The question: which of 14 crystals that contain hafnium has a maximum zone-centre phonon frequency without LO shift of 273.37 cm⁻¹, within 20.00 cm⁻¹? We calculate the maximum zone-centre phonon frequency without LO shift with PBE in VASP, one candidate at a time.

We start from known values. Earlier calculations give the following volumes per atom:

| candidate | volume per atom (Å³) |
|---|---|
| CsScHf2O6 (P4/mmm) | 13.92 |
| Ba2HfPbO6 (Fm-3m) | 15.47 |
| Hf2CN (P-3m1) | 12.17 |
| HfSi7C8 (P3m1) | 11.16 |
| HfWSi2 (P-6m2) | 16.43 |
| HfAl2 (cubic Laves) | 17.36 |
| HfSnO4 (P-4m2) | 11.64 |
| HfMo2Si2 (I4/mmm) | 16.43 |
| SrHfTiPbO6 (Pmmm) | 13.31 |
| Zr2HfS6 (P-3m1) | 20.33 |
| Hf2As2S (P-3m1) | 24.21 |
| HfMoO5 (Pm) | 13.93 |
| NaLaHf2O6 (Amm2) | 13.93 |
| Hf6C5 (C2/m) | 13.71 |

We can use a trend from earlier results. For crystals that contain hafnium, the maximum zone-centre phonon frequency without LO shift is mostly lower where the volume per atom is larger.

First up is HfMoO5, with a maximum zone-centre phonon frequency without LO shift of 846.12 cm⁻¹. The value is too high. Going to a larger volume per atom, the next candidate is Hf2As2S at 24.21 Å³, giving 264.53 cm⁻¹. That is within the tolerance, so the search is over.